# A crystal among crystals of space group P3m1 with the target estimated Vickers hardness

Here is how I searched 11 crystals of space group P3m1 for an estimated Vickers hardness of 23.49 GPa, to within 0.20 GPa. Each candidate was calculated separately with PET-OMat-S in UPET 0.3.1. I already had the mean nearest-neighbour distance of every candidate from previous calculations, listed below.

```
candidate    mean nearest-neighbour distance (Å)
Si3Ge2Sn                                  2.4514
Ga2BSbAs2                                 2.3194
Al5GaAs3N3                                2.0966
Al3AsP2                                   2.3988
InAlSb2                                   2.7453
In3Sb2P                                   2.7254
Si5SnC6                                   1.9073
Ga4In2As3P3                               2.4792
Al2BAs2P                                  2.2529
Ga3InAs2N2                                2.1947
Si14GeC                                   2.2814
```

From what we already know about crystals of space group P3m1, a lower estimated Vickers hardness usually comes with a larger mean nearest-neighbour distance. That guided the next pick.

1. The first crystal I calculated was Ga3InAs2N2, which gave 3.37 GPa.
2. That was too low. I tried Si5SnC6 next, with a mean nearest-neighbour distance of 1.9073 Å, which is smaller, and found 23.52 GPa.

So this is the crystal I was looking for, and I stopped after two runs.